The density should be 5.019 g/cm³, within 0.050 g/cm³. Candidates: 9 crystals that contain gallium, calculated in turn with vdW-DF-C09 in SIESTA.

The table lists the mean atomic mass, known beforehand, for each candidate.

```
candidate	structure	mean atomic mass (u)
GaSb	zinc blende	96
Ga2TeSe	R3m	87
GaInTe2	I222	110
Ga3AlAs4	P-43m	67
GaIn4As3P2	R3m	82
GaIn3As2N2	R3m	74
HfGaAu	P-6m2	148
Ga2In4Sb5N	P3m1	102
GaIn4As3N2	R3m	78
```

Among crystals that contain gallium, a higher mean atomic mass has mostly gone with a higher density in earlier results. The search uses this to pick candidates. Run 1, HfGaAu: 13.978 g/cm³. Too high, so a crystal with a lower mean atomic mass is next: Ga3AlAs4 (mean atomic mass 67 u). It gives 4.758 g/cm³. Linear estimate: target near mean atomic mass 69 u. GaIn3As2N2, at 74 u, is closest among those left and gives 5.947 g/cm³. After three runs, no crystal was found. The search rule and the results point to a mean atomic mass from 67 u to 74 u. No remaining candidate lies in that window. Closest so far: Ga3AlAs4, with 4.758 g/cm³.